At which biaxial strain in the (100) plane would the mean nearest-neighbour distance of Sb2Se3 (Pnma) come to 2.6927 Å, within 0.0004 Å? This was determined by PBE+D3(BJ) calculations in VASP. The workflow allowed runs at -2, -1, 0, +1 and +2 % and at no other settings.

The search began at 0 %, which gave 2.6907 Å.

The result was too low. With only one point, the direction was unknown, so +2 % was tried next, and it gave 2.6859 Å.

A straight line through the last two runs reached the target at about −0.8 %. The nearest setting available was −1 %, which gave 2.6929 Å.

The tolerance was met at this point, and the search ended.